We seek the biaxial strain in the (10-10) plane at which CdAuSn2 (P-3m1) has a volume per atom of 24.166 Å³, within 0.060 Å³. The calculations use PBEsol in SIESTA 5.4.2. The available settings are -3, -1.5, 0, +1.5 and +3 %. No others can be used.

First run: at 0 %, the value is 24.386 Å³. The value so far is too high. We know that stretching a crystal usually gives it more volume. The next setting is therefore -3 %. It gives 23.881 Å³. Draw a straight line through the last two points. It meets the target near -1.3 %. At -1.5 %, the closest setting, we get 24.145 Å³. That lies within the tolerance. The search took three runs.